Calculations with PBE in GPAW were used to find the share of Pb replaced by Sn that brings the density of Pb4SeS3 (Pm-3m) to 7.5 g/cm³ within 0.1 g/cm³. The computed settings are restricted to 0, 25, 50, 75 and 100 %.

A first run was made at 100 %. It gives 5.3 g/cm³. An end setting was used first and its value is too low. Only one side is left to search, and 50 % comes next, with 6.4 g/cm³.

A straight line through the last two runs reaches the target at about 0 %. The nearest available setting is 0 %, which gives 7.5 g/cm³. The result agrees with the target of 7.5 g/cm³ within the tolerance, so no further runs were made.